Calculations with PBE, performed in VASP, are used to determine the share of N replaced by P at which the lattice parameter a of Al2GaInN4 (Pm) equals 6.6034 Å to within 0.0600 Å. Within this study, a crystal can be evaluated at 0, 25, 50, 75 and 100 % only.

The search begins at 25 %, where the result is 6.0099 Å.

The value is too low. Since one run alone does not indicate the direction, a further calculation is performed at 75 %. It yields 6.5826 Å. This is within the tolerance around the target, and no further runs are needed. The search required two runs in total.